The aim is to find, among 15 crystals that contain lithium, one with a band gap of 0.423 eV to within 0.100 eV. Candidates are calculated one after another using optB88-vdW in CP2K 2026.2.

Each candidate's formation energy, from earlier calculations, appears in the table below.

```json
[
  {"candidate": "KLiSn4Cl10", "structure": "I422", "formation energy (eV/atom)": -1.446},
  {"candidate": "NaLiTaNbS6", "structure": "R3", "formation energy (eV/atom)": -1.160},
  {"candidate": "LiTaSe2", "structure": "P6_3/mmc", "formation energy (eV/atom)": -1.046},
  {"candidate": "LiInSe2", "structure": "P-4m2", "formation energy (eV/atom)": -0.897},
  {"candidate": "LiAu2", "structure": "CdI2 type", "formation energy (eV/atom)": -0.355},
  {"candidate": "Li2GaInS4", "structure": "I-4", "formation energy (eV/atom)": -1.160},
  {"candidate": "LiCuBrCl", "structure": "P3m1", "formation energy (eV/atom)": -1.195},
  {"candidate": "LiTaTe2", "structure": "P6_3/mmc", "formation energy (eV/atom)": -0.567},
  {"candidate": "LiCuCl2", "structure": "P4/mmm", "formation energy (eV/atom)": -1.267},
  {"candidate": "LiIn", "structure": "CsCl type", "formation energy (eV/atom)": -0.301},
  {"candidate": "Li2CuAs", "structure": "P6_3/mmc", "formation energy (eV/atom)": -0.534},
  {"candidate": "Cs2LiBiCl6", "structure": "Fm-3m", "formation energy (eV/atom)": -1.892},
  {"candidate": "Li2TaNbS6", "structure": "R3", "formation energy (eV/atom)": -1.196},
  {"candidate": "LiZnAs", "structure": "half-Heusler", "formation energy (eV/atom)": -0.545},
  {"candidate": "LiGaS2", "structure": "I-42d", "formation energy (eV/atom)": -1.207}
]
```

Earlier results for crystals that contain lithium show that those with a higher formation energy mostly have a smaller band gap, and this guides the choice.

The first candidate is LiIn, with a calculated band gap of 0.000 eV.

A lower formation energy is needed after this low result, and LiZnAs, at -0.545 eV/atom, is calculated next, giving 0.390 eV.

This crystal is therefore the one sought, and the search ends.